# Identifying a crystal with a prescribed mean nearest-neighbour distance among crystals of space group P-3m1

The goal was to identify which of 11 crystals of space group P-3m1 has a mean nearest-neighbour distance of 2.5577 Å to within 0.0400 Å. For this purpose, the mean nearest-neighbour distance was calculated with r2SCAN in VASP 6.6.1, one candidate after another. The known values of the mean atomic mass for the candidates are collected in the following table.

```json
[
  {"candidate": "Ca2MgO3", "mean atomic mass (u)": 25.4},
  {"candidate": "SrMg2Bi2", "mean atomic mass (u)": 110.8},
  {"candidate": "InCu", "mean atomic mass (u)": 89.2},
  {"candidate": "MgB2C2", "mean atomic mass (u)": 14.0},
  {"candidate": "In2AuSb3", "mean atomic mass (u)": 132.0},
  {"candidate": "NaCu4S4", "mean atomic mass (u)": 45.0},
  {"candidate": "HfWN2", "mean atomic mass (u)": 97.6},
  {"candidate": "MgAl2C2", "mean atomic mass (u)": 20.5},
  {"candidate": "ScInCu2O4", "mean atomic mass (u)": 43.9},
  {"candidate": "Al3NiRh2", "mean atomic mass (u)": 57.6},
  {"candidate": "CaAg2S2", "mean atomic mass (u)": 64.0}
]
```

Earlier results for crystals of space group P-3m1 link a higher mean atomic mass to a larger mean nearest-neighbour distance in most cases, and this tendency served as a guide in choosing among them.

We began with SrMg2Bi2, for which the calculation yields 3.0471 Å.

The value exceeds the target, and we therefore selected CaAg2S2, whose mean atomic mass of 64.0 u is lower. Its calculation gives 2.6824 Å.

A straight line through the last two results puts the target at a mean atomic mass of about 48.0 u. Of those left, NaCu4S4 comes nearest (45.0 u), and it gives 2.2877 Å.

A straight line through the last two results puts the target at a mean atomic mass of about 58.0 u. Of the candidates left, Al3NiRh2 comes nearest, with 57.6 u. It gives 2.5307 Å.

This candidate is accordingly the crystal in question, which brought the search to an end.